This search examines 11 crystals that contain nitrogen for a mean nearest-neighbour distance of 1.91 Å, with a tolerance of 0.02 Å. Each candidate is calculated individually with PBEsol, using Quantum ESPRESSO 7.5.

For all candidates, the mean atomic mass is available in advance, as shown below.

```
candidate,mean atomic mass (u)
AlB2N3 (P6_3mc),15
B4P3N (P-43m),19
ZrW2N3 (P-3m1),83
Sc3GaN4 (C2/m),33
AlN (rock salt),20
Y3AlN4 (P-43m),44
TiWCN (Cm),64
ZrTi4N5 (I4/m),35
TiTaCN (P3m1),64
GaAlN2 (I-42d),31
Sc2AlInN4 (Pmmm),36
```

In earlier results for crystals that contain nitrogen, the crystals with a higher mean atomic mass mostly also have a larger mean nearest-neighbour distance. The search makes use of this.

TiTaCN is calculated first. Its mean nearest-neighbour distance is 2.19 Å.

This is too high, so a crystal with a lower mean atomic mass is taken next. The choice is GaAlN2, with a mean atomic mass of 31 u, and it gives 1.91 Å.

The search among the crystals is therefore complete, with this crystal meeting the target of 1.91 Å.